**Screening crystals of space group P3m1 for a target elastic constant C33**

We search 16 crystals of space group P3m1 for one with an elastic constant C33 of 385.31 GPa within 20.00 GPa, calculating elastic constant C33 with PBEsol in the unnamed code for one candidate at a time.

From earlier calculations, the candidates have the following volumes per atom:

```
candidate,volume per atom (Å³)
HfWN,13.393
Al2PN,14.941
Al2GaN3,10.771
AgRhRu2,14.185
Cd4TeSe3,29.582
Zn8Se3S5,20.363
NbW2CN2,10.365
Ga3InAs2N2,17.594
Hg6SeS5,25.937
Ga2SbAs,25.600
Zn3HgSe2S2,22.240
In6SbAs4P,28.728
TaWN,12.637
ZrNb2WN4,10.597
AlCuPt2,14.002
Al2GaB3Sb6,23.035
```

Earlier results for crystals of space group P3m1 show that a larger volume per atom mostly accompanies a lower elastic constant C33. This trend guides the choice of candidates. Starting with Ga3InAs2N2, the elastic constant C33 is 190.32 GPa. The result is too low. Next is a crystal with a smaller volume per atom: Al2GaN3, with 10.771 Å³. It gives 371.54 GPa. The crystal therefore matches the target of 385.31 GPa within tolerance, after two runs.